The task: find one of 12 crystals of two elements whose minimum direct gap is 3.10 eV, within 0.20 eV. We calculate candidates one by one with HSE06 in the unnamed code.

For each candidate, earlier calculations provide the volume per atom. We list these values below.

| candidate | volume per atom (Å³) |
|---|---|
| CdO2 (Pa-3) | 12.534 |
| TiO2 (P4_2/mnm) | 10.297 |
| Li3N (ReO3 type) | 14.195 |
| HfO2 (Pca2_1) | 11.136 |
| Ta2Se5 (C2/c) | 24.794 |
| ZnP2 (Pna2_1) | 19.991 |
| BaS3 (P-42_1m) | 25.136 |
| InP (zinc blende) | 25.692 |
| BeSe (NiAs type) | 14.598 |
| MgC2 (C2/m) | 12.097 |
| ZrO2 (P4_2/mnm) | 12.751 |
| CdP2 (Pna2_1) | 23.460 |

The choice follows a trend from earlier results for crystals of two elements: a larger volume per atom mostly comes with a smaller minimum direct gap.

First we calculate TiO2. We get 3.44 eV. We need a lower value, so we move to a larger volume per atom. HfO2 has 11.136 Å³ and gives 6.35 eV. The rule of thumb fails for HfO2. Its value moves the wrong way. The volume per atom explains only part of the trend. The search continues. We need a lower value, so we move to a larger volume per atom. CdP2 has 23.460 Å³ and gives 2.43 eV. A straight line through the two latest results points to a volume per atom near 21.354 Å³. The remaining candidate closest to this is ZnP2 (19.991 Å³). The calculation yields 2.56 eV. We need a higher value, so we move to a smaller volume per atom. Li3N has 14.195 Å³ and gives 2.64 eV. This is too low. So we pick a crystal with a smaller volume per atom: CdO2, with 12.534 Å³. It gives 3.09 eV. That matches the target of 3.10 eV, and we stop here after six runs.